The question here is what pressure brings the mean nearest-neighbour distance of Co2Ni2SiGe (P-6m2) to 2.3347 Å, within 0.0010 Å. Runs with PBE in VASP 6.6.1 are used to find it. The data set contains runs for 0, 2, 4, 6 and 8 GPa, and for no other settings.

The search starts at 0 GPa, where the result is 2.3425 Å.

So far the value is too high. It is known that pressure usually brings the atoms closer together. This points to 2 GPa as the next setting, and the run there gives 2.3352 Å. This meets the target of 2.3347 Å within the tolerance. The search took two runs in total.